Among 12 crystals of space group Cm that contain sulfur, the task is to find a crystal whose formation energy is -0.25 eV/atom to within 0.03 eV/atom. The formation energy is calculated with PBE+D3(BJ), in VASP, candidate by candidate. Earlier calculations give the following volume per atom for each candidate.

```
candidate,volume per atom (Å³)
VFeTe2S2,18.864
Sn5Se3S7,23.494
Bi4TeSe2S3,27.729
W2SeS3,18.024
NbW3Se4S4,18.867
NbW3Se3S5,18.447
BiSb3TeSe2S3,26.240
Sb6Te6Se2S,29.274
NbMoS4,17.623
HfPt2Se5S,21.389
Se3S5,21.486
Ga4Se3S,23.702
```

Earlier results suggest that, within crystals of space group Cm that contain sulfur, the formation energy is mostly higher where the volume per atom is larger. This informs the next choice. The search starts with NbW3Se4S4, which gives -0.81 eV/atom. The result falls short, so a larger volume per atom is tried: BiSb3TeSe2S3, at 26.240 Å³, gives -0.27 eV/atom. The search ends with this crystal, which meets the target after two runs.